Suppose we want the lattice parameter a of PtSe2 (CdI2 type) to be 4.05 Å, give or take 0.01 Å. What share of Se replaced by Te is needed? Calculations with PBE+D3(BJ), using VASP 6.6.1, will tell us. Each calculation has to use one of the settings listed here: 0, 16.7, 50, 83.3 and 100 %.

At 50 %, the first run comes out at 3.92 Å. This is below the target. To see which way to move, we need a second run, so we try 16.7 % and get 3.82 Å.

The last two runs define a straight line, which crosses the target near 93 %. The closest setting on offer is 100 %. It gives 4.05 Å. This is near enough to 4.05 Å, so we stop after three runs.